This page records a search for the strain along [001] under uniaxial stress that brings the band gap of SiGe5N8 (Pm) to 2.470 eV (tolerance 0.006 eV), using PBEsol as implemented in VASP. Calculations are available only at -0.75, 0, +0.75 and +1.5 %.

A first calculation at 0 % gives a value of 2.511 eV.

Being above the target, the first value does not by itself indicate how to proceed, so +0.75 % is tried next and gives 2.470 eV.

As this lies within the tolerance around the target value, 2.470 eV, the search stops here after two runs.